**Which of the crystals that contain hafnium reaches the wanted effective hole mass**

This section follows a search through 9 crystals that contain hafnium for an effective hole mass of 1.21 mₑ, with a tolerance of 0.02 mₑ, where each candidate was calculated in turn with PBE in CP2K 2026.2.

Previous calculations supply the minimum direct gap for all candidates, listed in the table that follows.

```json
[
  {"candidate": "BaSrHf2O6", "structure": "Fm-3m", "minimum direct gap (eV)": 3.65},
  {"candidate": "Sr3ZrHfO7", "structure": "I4mm", "minimum direct gap (eV)": 3.55},
  {"candidate": "ZrHf3O8", "structure": "C2/m", "minimum direct gap (eV)": 3.65},
  {"candidate": "Sr3Hf2O7", "structure": "I4/mmm", "minimum direct gap (eV)": 3.99},
  {"candidate": "Ba2HfTiO6", "structure": "Amm2", "minimum direct gap (eV)": 3.12},
  {"candidate": "SrHfTiPbO6", "structure": "Pmmm", "minimum direct gap (eV)": 2.32},
  {"candidate": "Ba3HfTi2O9", "structure": "Cmmm", "minimum direct gap (eV)": 2.16},
  {"candidate": "ZrHfSi2Se8", "structure": "I-4m2", "minimum direct gap (eV)": 0.70},
  {"candidate": "KLaZrHfO6", "structure": "I-4", "minimum direct gap (eV)": 3.68}
]
```

Earlier results for crystals that contain hafnium show that those with a larger minimum direct gap mostly have a larger effective hole mass, and this guided the choice of candidates.

The search begins with Sr3ZrHfO7, which gives an effective hole mass of 1.37 mₑ.

Since the result lies above the target, the next candidate has a smaller minimum direct gap. It is Ba2HfTiO6, at 3.12 eV, and it gives 1.20 mₑ.

This crystal meets the target within the tolerance and ends the search.